The question here is at which biaxial strain in the (001) plane the in-plane stress of TaNb2VO10 (Pm) reaches 0.5 GPa, to within 0.1 GPa. We answer it with PBE calculations in Quantum ESPRESSO 7.5. The runs are restricted to -1.5, -0.75, +0.75 and +1.5 %. No other settings can be used.

A first calculation at -0.75 % yields -0.5 GPa. The value so far is too low. Since more stretching needs more tensile stress, the next run moves to +0.75 %, which gives 0.5 GPa. That is within the tolerance, and the search is complete.